### Finding a crystal with a wanted band gap among crystals that contain oxygen

The question is which of 12 crystals that contain oxygen has a band gap of 2.707 eV, within 0.200 eV. We calculate the band gap with MS2 in GPAW, one candidate at a time.

The table below lists the mean nearest-neighbour distance of each candidate, taken from earlier calculations.

```
candidate,structure,mean nearest-neighbour distance (Å)
CaTiO3,cubic perovskite,2.092
NaSrCO3F,P-6m2,1.807
ZrO2,P4_2/nmc,2.077
BAsO4,I-4,1.511
SrSiO3,cubic perovskite,1.987
GaCuO2,P6_3/mmc,1.896
InAgO2,R-3m,2.104
NaCNO,R3m,1.505
GeO2,P4_12_12,1.767
KNbO3,R3m,2.060
LuBO3,R-3c,1.549
SiO2,P3_221,1.626
```

Earlier results for crystals that contain oxygen show that those with a larger mean nearest-neighbour distance mostly have a smaller band gap. We use this to guide the choice of candidates. We started with SiO2, which gives 6.255 eV. The target lies lower, so we went to a crystal with a larger mean nearest-neighbour distance: CaTiO3, at 2.092 Å, which gives 2.318 eV. From a linear estimate through the last two points, the target corresponds to a mean nearest-neighbour distance near 2.046 Å. The closest candidate left is KNbO3, at 2.060 Å, which yields 2.657 eV. This crystal is the one we were looking for, so the search stops here.